# Setting the strain normal to the plane of Ni3Cu3Sn2 (Amm2) by biaxial strain in the (001) plane

Target: a strain normal to the plane of -0.848 % ± 0.200 % for Ni3Cu3Sn2 (Amm2). Setting varied: biaxial strain in the (001) plane. Method: MACE-MPA-0 in MACE. Runs are available only at -1.5, -0.75, +0.75 and +1.5 %.

Run 1 at -0.75 %: 0.771 %.

The result so far is too high. Since a crystal that is stretched in a plane usually gets thinner across it, the next run uses +0.75 %, which gives -0.738 %.

The value falls inside the tolerance, and the search ends here.